**Looking through crystals that contain aluminium for the right Debye temperature**

My goal was to find, among 10 crystals that contain aluminium, one whose Debye temperature comes to 881.0 K within 10.0 K. I ran PET-OMat-S calculations in UPET for one candidate at a time.

The table below lists the mean nearest-neighbour distance of each candidate, which I took from earlier calculations.

| candidate | structure | mean nearest-neighbour distance (Å) |
|---|---|---|
| NaAlHg2S4 | I-42m | 2.4134 |
| Al3CoNiCu | P3m1 | 2.4797 |
| Al5CoAg2 | P-3m1 | 2.6716 |
| LaYAl4Rh6 | P6/mmm | 2.6173 |
| Y2ScAlN4 | R-3m | 2.2775 |
| AlInB6N8 | Cm | 1.5567 |
| Al5CoNi | R3m | 2.5630 |
| TiAlCoAg | Pmmm | 2.6058 |
| AlIn3N4 | P-43m | 2.0258 |
| Al4SbAs3 | Pmm2 | 2.5102 |

For crystals that contain aluminium, previous results suggest that a larger mean nearest-neighbour distance tends to mean a lower Debye temperature, and I picked candidates accordingly. The first candidate was Al5CoNi. Its Debye temperature is 391.3 K. Too low. Next I took AlInB6N8, whose mean nearest-neighbour distance is smaller (1.5567 Å), and got 875.9 K. That makes this the crystal I was after, matching 881.0 K closely enough.